At which thickness of a film with (11-20) faces does the surface energy of FeCo (WC type) reach 2.057 J/m², within 0.005 J/m²? Calculations with PBE in VASP answer this. Calculations are available only at 3.7, 5, 6.2 and 7.5 Å.

The first result, at 5 Å, is 2.073 J/m². Too high, but a single run gives no direction. A second run at 7.5 Å gives 2.014 J/m². Since the results at 5 Å and 7.5 Å bracket the target, 6.2 Å is tried next and gives 2.060 J/m². The result is within the tolerance, and no further run is needed.